Choosing biaxial strain in the (001) plane to set the volume per atom of InTe2 (P-3m1)

The aim is to find the biaxial strain in the (001) plane at which InTe2 (P-3m1) has a volume per atom of 30.58 Å³, to within 0.05 Å³. I use PBE in VASP. I can run calculations only at the following settings: -2, -1, 0, +1 and +2 %.

The first run, at 0 %, gives 31.10 Å³. So far the result is too high. Because stretching a crystal usually gives it more volume, the next run used -1 %. It gives 30.84 Å³. From a straight line through the last two points, the target lies at roughly -2.0 %. I use -2 % and get 30.57 Å³. This meets the target within the tolerance, which ends the search after three runs.